Finding, among crystals of three elements, a crystal that meets a required effective hole mass

This section follows a search among 14 crystals of three elements for an effective hole mass of 1.7 mₑ, within 0.1 mₑ, in which the candidates are calculated one at a time with PBEsol in Quantum ESPRESSO 7.5. As a starting point, the following table lists the band gap for each candidate, as known from earlier calculations.

| candidate | structure | band gap (eV) |
|---|---|---|
| LiScO2 | R-3m | 3.842 |
| CdPb2S3 | P-3m1 | 0.634 |
| SiGeO4 | C2/m | 2.955 |
| Ca2TeS | P4/mmm | 1.548 |
| Li7VO6 | R3 | 1.889 |
| AlGaSe3 | Pmn2_1 | 0.542 |
| Ga3InP4 | P-4m2 | 1.278 |
| CsCaH3 | cubic perovskite | 2.882 |
| Zn2TeS | P-4m2 | 0.874 |
| Zn5SeS4 | R3m | 1.545 |
| Si3SnC4 | Cm | 1.883 |
| ZnCO3 | R-3c | 3.654 |
| Ca4Te3S | Pm-3m | 1.456 |
| ScHF2 | P4/mmm | 2.936 |

Previous calculations on crystals of three elements indicate that the effective hole mass is mostly larger where the band gap is larger. This relation, limited to crystals of three elements, is used to choose the next candidate.

For the first candidate, ScHF2, the effective hole mass is found to be 0.7 mₑ. To raise the result, a crystal with a larger band gap is chosen, namely ZnCO3 at 3.654 eV, and it yields 1.7 mₑ. The value lies within the tolerance, so this is the crystal the search was meant to find.